## Setting the density of TiMoN2 (P-3m1) by varying the pressure

Calculations with MACE-MPA-0 in MACE 0.3.16 are used to find a pressure for TiMoN2 (P-3m1). At that setting, the density should equal 7.466 g/cm³ within 0.010 g/cm³. Only the settings 0, 5, 10 and 15 GPa can be computed. Values between them are not available.

We begin at 10 GPa. The result is 7.383 g/cm³. The current value is too low. We recall that pressure raises the density. This points to 15 GPa as the next setting, and the calculation gives 7.466 g/cm³. This lies within the tolerance of the target, so the search ends.